For Ga8Se7S (P3m1), the biaxial strain in the (0001) plane was sought at which the minimum direct gap equalled 2.335 eV to within 0.050 eV. All runs used TASK in GPAW. All calculations used structures previously relaxed at the PBE+D3(BJ) level. Only the settings -3.6, -2.4, -1.2 and 0 % were available for runs.

Run one was done at 0 % and gave 2.021 eV. The initial setting was at one end of the range, and the result was too low. All remaining candidates lay on one side of it. The next run used -1.2 % and gave 2.341 eV. This was within the tolerance, and the search ended after two runs. Interpolated between the runs, exactly 2.335 eV would have been reached at about -1.18 %.